Target: a volume per atom of 21.00 Å³ (tolerance 0.03 Å³) for Mg2TlHgPt2Si2 (P3m1), to be reached by adjusting the biaxial strain in the (0001) plane. Method PBE, code VASP. Only the settings 0, +0.8, +1.6 and +2.4 % are available for runs.

The search begins at 0 %, which gives 20.79 Å³. The search moves to +1.6 %, because the value is too low and stretching a crystal usually gives it more volume. At +1.6 % the result is 21.19 Å³.

A linear estimate from the last two runs puts the target near +0.84 %. The next run is at +0.8 %, the closest setting available, and gives 21.01 Å³. This is within the tolerance, and the search ends after three runs.